At which pressure does the density of K5AuI2O2 (Pbam) reach 4.36 g/cm³, within 0.03 g/cm³? This is answered by calculations with PET-OMat-S+D3(BJ) in UPET. We can perform runs at 0, 1, 2 and 4 GPa, but at no other settings.

Starting at 0 GPa, the result is 4.08 g/cm³.

The present result is too low, and pressure raises the density. This points to 2 GPa as the next setting. There the value comes out at 4.38 g/cm³.

The deviation from the target is now within the tolerance. The search therefore ends after two runs.